### Finding the pressure that gives Cd (hcp) a chosen volume per atom

The aim is to find the pressure at which Cd (hcp) has a volume per atom of 20.14 Å³, within 0.06 Å³. The runs were made with PBEsol in the unnamed plane-wave code. Runs are possible at 0, 1, 2, 3 and 4 GPa, and not at any setting in between.

The result of the first run, at 1 GPa, is 20.42 Å³. Here the value is too high, and pressure lowers the volume per atom. This points to 3 GPa as the next setting, which yields 19.86 Å³. A linear estimate from the last two results places the target near 2.0 GPa, so the next run is at 2 GPa, the closest setting. It gives 20.12 Å³. The result lies within the tolerance, and the search stops here.